### Finding the strain along [100] under uniaxial stress that gives BN (Fmm2) the wanted minimum direct gap

For BN (Fmm2), the minimum direct gap should come to 3.913 eV, within 0.006 eV, and the task is to find the strain along [100] under uniaxial stress that does this. Calculations are made with GFN1-xTB in tblite. The setup allows runs at -2.4, -1.2, 0, +1.2 and +2.4 %, with no settings in between or beyond these.

At 0 % the result is 3.854 eV. The value is too low, but one point does not show the direction. I try +1.2 % next, which gives 3.822 eV. Linearly, the last two runs point to about -2.2 %. The run at -2.4 %, as close as the settings allow, gives 3.914 eV. With 3.914 eV at -2.4 %, the target of 3.913 eV is met. The search used three runs.